We vary the pressure for Cu (fcc). The goal is an elastic constant C44 of 104.86 GPa, within 0.70 GPa. The calculations use PBEsol in VASP. Settings in between cannot be run. The allowed settings are 0, 1.5, 3 and 6 GPa.

The first setting tried is 0 GPa. It yields 91.71 GPa. The first run used the setting at one end of the range, and its result was too low. Only settings on one side of it are left. The next run uses 1.5 GPa. It gives 95.06 GPa. A linear estimate from the last two runs points to about 5.9 GPa. We take the nearest setting, 6 GPa. The result is 105.20 GPa. At 6 GPa, the result is 105.20 GPa. This lies within the tolerance. The search ends after three runs.